At which share of N replaced by As does the lattice parameter a of AlGaIn2N4 (Pm) come to 5.84 Å, within 0.07 Å? We find out with PBE in VASP. The runs exist for 0, 25, 50, 75 and 100 %, and for no other settings.

We begin with 50 %. This gives 6.19 Å. The result lies too high. A single run cannot show the trend. We test 75 % and get 6.51 Å.

The last two runs give a linear estimate of about 23 %. We choose 25 %, the closest setting, and find 5.82 Å. This lies within the tolerance of the target, so the search ends.